**Required biaxial strain in the (0001) plane for a target in-plane stress in AlBPN (P-6m2)**

For AlBPN (P-6m2), which biaxial strain in the (0001) plane gives an in-plane stress of −6.949 GPa within 1.000 GPa? Calculations with PET-OMat-S+D3(BJ) in UPET answer this. The run grid is fixed at -2, -1, +1 and +2 %. Points between these settings cannot be run.

Run 1 at +2 % gives 10.843 GPa. Current result: too high. From physics, more stretching needs more tensile stress. So the search moves to +1 %. Result: 5.864 GPa. By a straight line through the last two results, the target lies at about −1.6 %. Closest setting: −2 %. It gives −13.924 GPa. A straight line through the last two runs reaches the target at about −0.9 %. The nearest available setting is −1 %. It gives −6.565 GPa. This is within the tolerance. The search ends after four runs.